# Finding the share of Na replaced by Li that gives NaS (P-62m) the wanted density

The goal is a density of 1.986 g/cm³ for NaS (P-62m), within 0.003 g/cm³. We change the share of Na replaced by Li and calculate the density with PBEsol, using GPAW. The available settings are 0, 33.3, 66.7, 83.3 and 100 %. No other values can be used.

The first run is at 33.3 %. It gives 2.042 g/cm³.

The result is above the target. To find the direction, we run at 66.7 %. This gives 1.994 g/cm³.

The result moved toward the target but did not reach it. So we go on to 83.3 % and get 1.987 g/cm³.

This lies within the tolerance. The search took three runs.